Locating the number of layers at which MoS2 (P6_3/mmc) reaches the wanted ionisation energy

Task for MoS2 (P6_3/mmc): tune the number of layers until the ionisation energy hits 6.074 eV, within 0.030 eV. All runs use PBE0@PBE in GPAW. The structures come from an earlier relaxation with rev-vdW-DF2, a different method from the one used here. The only settings we can calculate are 1, 2, 3 and 5 layers.

First run at 3 layers: 5.943 eV. Below target, direction unknown. Second run at 2 layers: 6.079 eV. The result falls within the tolerance, and the search ends.